The task is to find the biaxial strain in the (001) plane that brings the minimum direct gap of Rb2Se (antifluorite) to 1.983 eV, within 0.004 eV, with PBE+D3(BJ)+SOC calculations in GPAW. Structural relaxation had been carried out separately, with r2SCAN. No settings other than -0.75, 0, +0.75 and +1.5 % were accessible to the calculations.

The initial run at 0 % yields 2.047 eV.
The value is too high, but one run cannot show the direction. A second run at -0.75 % gives 2.069 eV.
The direction was wrong, so +1.5 %, on the other side, is tried next. It gives 1.985 eV.
This lies within the tolerance, and the search ends after three runs.